Calculations with PBE, carried out in the unnamed plane-wave code, are used to find the share of Ge replaced by C that brings the density of Si7Ge3 (Imm2) to 3.01 g/cm³, within 0.02 g/cm³. Runs exist for 0, 33.3, 66.7 and 100 % only.

A first calculation at 33.3 % returns 3.17 g/cm³. Too high, and with only one point the trend is unknown. A run at 66.7 % gives 3.02 g/cm³. The search is complete after two runs, since the result lies within the tolerance.